### The hunt through tin-doped crystals for a given substitution energy

One by one, 14 tin-doped crystals can be calculated with PET-OMat-S in UPET. The question is which of them has a substitution energy of 2.28 eV, within 0.10 eV. The following table lists the change in volume per atom of the candidates, known from earlier calculations.

| candidate | crystal structure | defect | change in volume (%) |
|---|---|---|---|
| Zr2Ti3N5 | R-3m | Sn-doped, cell of 40 atoms | 1.7 |
| ScAl3In2N6 | P3m1 | Sn-doped, cell of 36 atoms | -0.6 |
| W4Si5Ge3 | Amm2 | Sn-doped, cell of 24 atoms | 2.1 |
| Al3Sb2P | Imm2 | Sn-doped, cell of 30 atoms | 1.7 |
| ScAlGa2O6 | R3 | Sn-doped, cell of 40 atoms | 1.7 |
| GaN | Cmc2_1 | Sn-doped, −1.2% biaxial strain in the (11-20) plane, cell of 32 atoms | 1.1 |
| Al2Hg3S6 | R3 | Sn-doped, cell of 33 atoms | 2.4 |
| GaIn3P4 | Amm2 | Sn-doped, −0.75% biaxial strain in the (001) plane, cell of 32 atoms | 1.0 |
| TiSb2 | I4/mcm | Sn-doped, cell of 24 atoms | 0.1 |
| Hf5Si3 | P6_3/mcm | Sn-doped, cell of 48 atoms | 1.1 |
| AlGaInP3 | Imm2 | Sn-doped, cell of 30 atoms | 2.6 |
| LiNbO3 | R3c | Sn-doped, cell of 40 atoms | 5.1 |
| Al3Cu | C2/m | Sn-doped, cell of 36 atoms | 2.4 |
| Ti2Ga | P6_3/mmc | Sn-doped, cell of 36 atoms | 1.1 |

A pattern from earlier results for tin-doped crystals helps here: those whose change in volume per atom is larger mostly have a substitution energy that is higher.

The first candidate is Sn-doped Al3Sb2P, with a substitution energy of 0.92 eV. Since the result is too low, the search turns to Sn-doped AlGaInP3, whose change in volume per atom is larger at 2.6 %. Its result is 2.22 eV. That is close enough to the target to end the search, after two runs, with this crystal.